There are 15 crystals of four elements to choose from, and the aim is a Debye temperature of 381.3 K, within 20.0 K. Each candidate's Debye temperature is computed separately at the SevenNet-l3i5 level in SevenNet.

The candidates, together with their mean atomic mass, already known, are set out below.

| candidate | mean atomic mass (u) |
|---|---|
| YSc2In2N5 (Cmmm) | 47.85 |
| Hf2SiGeO8 (Immm) | 48.81 |
| ScAl3Ga4O12 (R3) | 29.84 |
| ScAlGaN3 (Imm2) | 30.61 |
| ScTiBi2O6 (R3) | 60.68 |
| CdSiSbAs (I2_12_12_1) | 84.29 |
| LaYAl2O6 (P2_1/c) | 37.78 |
| Rb3KTa4O12 (Cm) | 60.56 |
| HfWMo2N4 (C2/m) | 76.28 |
| MnFeNiPd (Pmmm) | 68.97 |
| In3SbAsP (Pmm2) | 95.35 |
| Ca2TaBiO6 (P2_1/c) | 56.61 |
| TaAlPb2O6 (Pmm2) | 71.83 |
| Ti2VWSi4 (Pmm2) | 55.36 |
| Mg3Zn3W2N8 (Pm) | 46.80 |

Which candidate to try is decided with reference to crystals of four elements, for which earlier work shows that a higher mean atomic mass is mostly accompanied by a lower Debye temperature.

The first candidate is YSc2In2N5, whose Debye temperature comes out at 551.8 K.

As the result exceeds the target, the next candidate should have a higher mean atomic mass. MnFeNiPd, with 68.97 u, yields 323.2 K.

Of the candidates not yet calculated, ScTiBi2O6, with a mean atomic mass of 60.68 u, lies nearest to the linear estimate of 63.60 u. It gives 282.8 K.

That ScTiBi2O6 moves the result away from the target indicates that the mean atomic mass is only a partial guide. The search is continued. The next candidate, Hf2SiGeO8, has a lower mean atomic mass, namely 48.81 u, since the last result was too low. Its value is 588.8 K.

Joining the last two results by a straight line suggests a mean atomic mass near 56.86 u. Among those left, Ca2TaBiO6 (56.61 u) is the nearest and gives 389.6 K.

As the value lies within the tolerance of the target, this crystal is the one sought, found after five runs.